Tuning the volume per atom of Al2CdTe4 (I-4) by strain along [100] under uniaxial stress

The search concerns Al2CdTe4 (I-4) and asks which strain along [100] under uniaxial stress brings its volume per atom to 33.975 Å³, within 0.020 Å³. The answer is obtained from MACE-MPA-0 calculations in MACE 0.3.16. Calculations are available only at -2, -1, 0, +1 and +2 %.

Starting at +1 %, the calculation gives 34.227 Å³. Because stretching a crystal usually gives it more volume, a value that is too high points to -1 % as the next setting. This run gives 33.983 Å³. This lies within the tolerance, and no further runs are required.